Worked exercise: using PBE in GPAW 26.7.0, determine the biaxial strain in the (0001) plane for which the density of states near the Fermi level of La2Au2SnAs (P-6m2) equals 0.957 states/eV per atom to within 0.003 states/eV per atom. The calculations can be carried out only at the following settings: -3, -2, -1 and 0 %.

The first run, at 0 %, gives 0.787 states/eV per atom. With the first run made at a limit of the range and its value too low, settings on only one side are left for consideration. −2 % is selected next. The result is 0.950 states/eV per atom. Since the last step helped without reaching the target, we carry on to −3 % and find 0.966 states/eV per atom. The target of 0.957 states/eV per atom lies between the results for −3 % and −2 %, which are neighbouring settings, but neither result is within the tolerance. The closer of the two is −2 %, with 0.950 states/eV per atom. A straight line between the two results reaches the target at about −2.4 %.